# Setting the strain normal to the plane of W3MoTeSe7 (Pm) through adjustment of the biaxial strain in the (001) plane

The aim is to find the biaxial strain in the (001) plane at which the strain normal to the plane of W3MoTeSe7 (Pm) reaches -0.9 %, to within 0.2 %. This is answered with MACE-MPA-0+D3(BJ) calculations in MACE. Only the settings -3, -1.5, +1.5 and +3 % are available for these runs.

A first calculation at -3 % returns 2.6 %.
The value so far is too high. Since a crystal that is stretched in a plane usually gets thinner across it, the next setting lies on the side this indicates, and +1.5 % gives -1.0 %.
This is within tolerance of the target, so the search ends here.
An interpolation between runs places the exact value of -0.9 % at around +1.38 %.